# Determination of the pressure at which ZnBeGe2N4 (I-4) attains a prescribed band gap

For ZnBeGe2N4 (I-4), the pressure is sought at which the band gap equals 2.421 eV within a tolerance of 0.006 eV. The calculations are done with PBEsol in the unnamed plane-wave code. A run may be performed at each of the settings 0, 1.5, 3 and 4.5 GPa, but at no other setting.

The initial calculation at 3 GPa yields 2.463 eV. As the value exceeds the target and one point gives no direction, a second calculation is carried out at 0 GPa. It yields 2.379 eV. Taking the last two runs and assuming a straight line, the target is expected near 1.5 GPa. The nearest possible setting is 1.5 GPa, and it gives 2.422 eV. This is within the tolerance, and the search ends here.

All of the runs discussed above appear in the following table, in chronological order.

| pressure (GPa) | band gap (eV) |
|---|---|
| 3 | 2.463 |
| 0 | 2.379 |
| 1.5 | 2.422 |